**The minimum direct gap across crystals that contain silicon: finding a match**

Which of 11 crystals that contain silicon has a minimum direct gap of 1.872 eV, give or take 0.200 eV? To answer this, we calculate the minimum direct gap of one candidate after another, using HSE06@PBE in GPAW. The crystal structures used here had been relaxed beforehand with PBE. Below you find the mean atomic mass of each candidate, taken as known before the search starts.

```
candidate   structure  mean atomic mass (u)
HfSi2GeO8       I-4m2                 36.27
SiGe             Pmm2                 50.36
Si3CO8           Cmmm                 18.69
SiPb2O4        I4/mmm                 72.35
SiSn3O8          P2/m                 42.68
Hf2SiSnO8       I-4m2                 52.65
SiSnSe4          Fmm2                 77.11
Zr2SiGeO8         I-4                 34.26
Mg2SiO4         I-42d                 20.10
ZrHfSiGeS8        I-4                 52.24
Mg4SiSnO8        P2/m                 26.57
```

For crystals that contain silicon, earlier results suggest that a higher mean atomic mass mostly goes with a smaller minimum direct gap. This trend helps us decide which candidate to try next.

We begin the search with Si3CO8, obtaining a minimum direct gap of 4.005 eV. Since we are above the target, the next candidate should have a higher mean atomic mass. We choose SiSn3O8, whose mean atomic mass is 42.68 u, and get 2.849 eV. Because the value is above the target, we look for a higher mean atomic mass and take Hf2SiSnO8 (52.65 u). Its result is 5.130 eV. The result for Hf2SiSnO8 moved away from the target, against the rule of thumb, so the mean atomic mass is not all that counts. We continue the search. Since we are above the target, the next candidate should have a higher mean atomic mass. We choose SiSnSe4, whose mean atomic mass is 77.11 u, and get 1.811 eV. That makes this crystal the one sought, and no further candidates need to be checked.